Target: a band gap of 3.98 eV for AlGaO3 (R3c), within 0.02 eV. Setting varied: pressure. Method: PBEsol in ABINIT. Only the settings 0, 2.5, 5 and 10 GPa can be used here, so any value in between has to be judged from these runs.

The first run, at 0 GPa, gives 3.88 eV. We began at the edge of the range of settings, and the value fell short. The search can only continue on the remaining side, and the next candidate is 5 GPa, giving 4.09 eV. From a linear estimate through the last two points, the target should be reached at roughly 2.4 GPa. Running at the nearest setting, 2.5 GPa, gives 3.99 eV. That meets the target: at 2.5 GPa the value is 3.99 eV.

The table below lists all runs described above, in the order in which they were made.

```
pressure (GPa)	band gap (eV)
0	3.88
5	4.09
2.5	3.99
```